**Search among crystals of four elements for a target band gap**

The question is which of 9 crystals of four elements has a band gap equal to 1.28 eV to within 0.08 eV. Candidates are calculated one after another with RPBE, using GPAW.

For each candidate, the volume per atom from earlier calculations is as follows.

```
candidate          volume per atom (Å³)
MgSnTeSe (P3m1)                    35.8
ZrSi2GeO8 (Cmm2)                    9.9
Si2GeSnO8 (Cmm2)                    9.8
Mg3SiGe2N6 (P31m)                  12.2
YRe2SiC (Cmcm)                     15.9
TiAlAgRu (I-4m2)                   15.7
ZnCd2SeS2 (P3m1)                   26.1
TiAlCoMo (F-43m)                   14.9
LuAlGaN3 (Imm2)                    11.0
```

Selection rule, valid for crystals of four elements: a larger volume per atom mostly indicates a smaller band gap, according to earlier results. Run 1, TiAlAgRu: 0.00 eV. The value is too low. Si2GeSnO8, with its smaller volume per atom of 9.8 Å³, is calculated next and yields 1.95 eV. From a linear estimate, the target corresponds to a volume per atom near 11.8 Å³. Mg3SiGe2N6, with 12.2 Å³, is the nearest remaining choice and gives 0.31 eV. Linear estimate: target at volume per atom ≈ 10.8 Å³. Nearest remaining candidate: LuAlGaN3, volume per atom 11.0 Å³. Result: 1.28 eV. This crystal meets the criterion, which concludes the search.